Using PET-OMat-S in UPET 0.3.1, we search for the pressure that gives Si3SnC2 (I-4m2) a density of 4.473 g/cm³, within 0.040 g/cm³. At settings other than 0, 5, 10 and 20 GPa, no runs could be done.

Starting at 0 GPa gives a value of 4.078 g/cm³. Up to this point the value was too low. It is known that pressure raises the density, so the search moved to 10 GPa and obtained 4.483 g/cm³.

With 4.483 g/cm³ at 10 GPa, the target is met after two runs. Exactly 4.473 g/cm³ would lie at about 9.75 GPa, based on interpolation between the runs.